A search by volume per atom among crystals that contain lanthanum

We search 9 crystals that contain lanthanum for one whose volume per atom equals 29.703 Å³ within 1.000 Å³. Each candidate in turn gets a calculation with PBE in the unnamed plane-wave code.

We start from the mean atomic mass of each candidate, which the table gives:

```
candidate	structure	mean atomic mass (u)
LaH3	Fm-3m	35.5
LaTe4	R3m	129.9
La5O	I4/mmm	118.4
La3Al4As	Pm-3m	74.9
LaO4	P6/mmm	40.6
La2O3	P-3m1	65.2
La3O	P6/mmm	108.2
La4O	I4/mmm	114.3
LaRuAsO	P4/nmm	82.7
```

Among crystals that contain lanthanum, a higher mean atomic mass mostly goes with a larger volume per atom, as earlier results show. The search uses this to choose its candidates.

Starting with LaTe4, we find a volume per atom of 51.275 Å³. A lower mean atomic mass should bring the value down, so we try La3Al4As (74.9 u) and find 29.954 Å³. This crystal is therefore the one the search looks for.